### Searching sheets that contain titanium for a target density of states near the Fermi level

Using rev-vdW-DF2 in CP2K 2026.2, we calculate the density of states near the Fermi level of candidates from a set of 10 sheets that contain titanium, one at a time, until one lies within 0.02 states/eV per atom of 0.17 states/eV per atom. We start from the mean nearest-neighbour distance of each candidate, which earlier calculations provide. The table shows the values.

| candidate | mean nearest-neighbour distance (Å) |
|---|---|
| HfTiPTe2 | 2.662 |
| TiSnS4 | 2.480 |
| TiSnTe2Se2 | 2.679 |
| TiReSe4 | 2.532 |
| TiSnSe2S2 | 2.544 |
| TiMoTe4 | 2.771 |
| TiSnTeS3 | 2.511 |
| TiSn2Se5S | 2.627 |
| Ti2W2Te7S | 2.677 |
| ZrTiPTe2 | 2.674 |

For sheets that contain titanium, earlier results suggest that the mean nearest-neighbour distance and the density of states near the Fermi level rise together: a larger mean nearest-neighbour distance mostly means a higher density of states near the Fermi level. The choice of candidate follows this rule.

First we calculate TiReSe4 and get 0.41 states/eV per atom.

Since the result is too high, the next candidate should have a smaller mean nearest-neighbour distance. We take TiSnS4 (2.480 Å) and get 0.17 states/eV per atom.

That matches the target within the tolerance, and the search ends with this crystal.